## The biaxial strain in the (001) plane at which BaSnO3 (cubic perovskite) reaches a desired minimum direct gap

To find where the minimum direct gap of BaSnO3 (cubic perovskite) comes to 0.97 eV, within 0.02 eV, we vary the biaxial strain in the (001) plane and calculate each setting with PBE+D3 in VASP. Each candidate setting must come from this list: -0.5, 0, +0.5 and +1 %.

We start at +0.5 % and obtain 1.02 eV. That is too high, and one run does not show which way to go, so we try -0.5 %. It gives 1.19 eV. A linear estimate from the last two results points to about +0.79 %. We run the closest setting, +1 %, and get 0.93 eV. The target of 0.97 eV falls in the gap between neighbouring settings +0.5 % and +1 %, and both results miss it by more than the tolerance. The search therefore settles on the nearer one, +1 %, with 0.93 eV, and notes that a straight line between the two results meets the target at about +0.78 %.